Among 13 crystals that contain indium, one with a band gap of 0.351 eV is wanted, to within 0.040 eV. The band gap is obtained for each candidate in turn with LDA, using GPAW. Each structure had first been relaxed with PBE.

For every candidate, the mean atomic mass is known in advance:

```
candidate      structure  mean atomic mass (u)
Al2In2SbAs2P        Pmm2                  73.3
AlGa2In3N6            Cm                  49.6
In2O               Pn-3m                  81.9
CaZrIn3Sn3          P4mm                 104.0
Al3InAs2P2            Pm                  50.9
In2SbAs           Pmn2_1                 106.6
Y2In3BN6              Cm                  51.4
AlGaIn3Sb4As          Cm                 100.3
AlGa2In2As2P3         Cm                  63.9
GaInP6O18             P1                  25.3
InBiSeO2            I4mm                  87.0
Sc2Al3InN6          Amm2                  30.8
GaInN2              R-3m                  53.1
```

Among crystals that contain indium, a higher mean atomic mass has mostly gone with a smaller band gap in earlier results, and the choice of candidates is guided by this.

The first candidate is AlGa2In3N6, with a band gap of 0.625 eV.

The value is too high. A crystal with a higher mean atomic mass is taken next, GaInN2 (53.1 u), and gives 0.237 eV.

This is too low, so the next candidate has a lower mean atomic mass: Al3InAs2P2, with 50.9 u. It gives 0.994 eV.

Since the result exceeds the target, Y2In3BN6 is chosen next for its higher mean atomic mass of 51.4 u. Its value is 0.357 eV.

Being within the tolerance, this crystal satisfies the search, and no further candidates are examined.